# Target volume per atom in crystals that contain cadmium

The volume per atom of 11 crystals that contain cadmium is calculated one by one with PET-OMat-S+D3(BJ) (UPET) until one reaches 25.12 Å³ within 0.50 Å³. Known mean atomic mass for all candidates:

```
candidate             mean atomic mass (u)
CdS (P3m1)                              72
Cd2TeSe (R3m)                          108
MgZnCdHgTe4 (I-4)                      114
CdHgS2 (Pca2_1)                         94
K4CdAsP (R3m)                           54
Lu2CdS4 (spinel)                        84
Cd3Te2Se (P3m1)                        112
Cd2Hg2Te3Se (Cm)                       136
MgCdCu4Si2Se8 (Pm)                      67
CdSCl (P2_1/m)                          60
LiCdP (half-Heusler)                    50
```

The choice of candidates relies on earlier results for crystals that contain cadmium, in which a higher mean atomic mass has mostly come with a larger volume per atom. Cd2Hg2Te3Se first. Result 33.46 Å³. Above target, so lower mean atomic mass next: CdHgS2, mean atomic mass 94 u, gives 25.60 Å³. This is the crystal sought. Search closed.